To find which of 9 crystals of space group Cmc2_1 has a band gap of 2.3 eV within 0.1 eV, we run PBE calculations in the unnamed code, one candidate at a time. The table below summarizes what earlier calculations give for the volume per atom of each candidate.

| candidate | volume per atom (Å³) |
|---|---|
| Ba2YInTe5 | 37.341 |
| TaVO4 | 12.154 |
| Ti2N2O | 16.662 |
| Li2SiO3 | 10.117 |
| NbAlO4 | 12.309 |
| NaGe2N3 | 12.601 |
| Sc3BN4 | 11.589 |
| Cd2HgS3 | 26.315 |
| Al3BN4 | 9.348 |

Earlier results for crystals of space group Cmc2_1 show that those with a larger volume per atom mostly have a smaller band gap, which helps guide the choice here. Our first calculation, for Al3BN4, yields 3.7 eV. The last result is too high, which points to a crystal with a larger volume per atom. For Ti2N2O, with 16.662 Å³, we get 2.1 eV. A straight line through the last two results puts the target at a volume per atom of about 15.748 Å³. Of the remaining candidates, NaGe2N3 (12.601 Å³) comes closest, and it gives 2.3 eV. It therefore matches the target of 2.3 eV, and the search is complete.